**Determination of the strain along [110] under uniaxial stress at which EuNi2Ge2 (I4/mmm) attains a prescribed mean nearest-neighbour distance**

It is asked at which strain along [110] under uniaxial stress the mean nearest-neighbour distance of EuNi2Ge2 (I4/mmm) reaches 2.538 Å, within 0.001 Å. The question is answered by calculations with PBE in VASP. The settings open to calculation are restricted to -1.5, -1, -0.5 and 0 %.

The starting point is 0 %, for which 2.545 Å is found. Because the current result is too high and stretching a crystal usually moves its atoms apart, the search proceeds to -1 %. The value found there is 2.538 Å. This value lies within the tolerance of the target, so the search is concluded after two runs.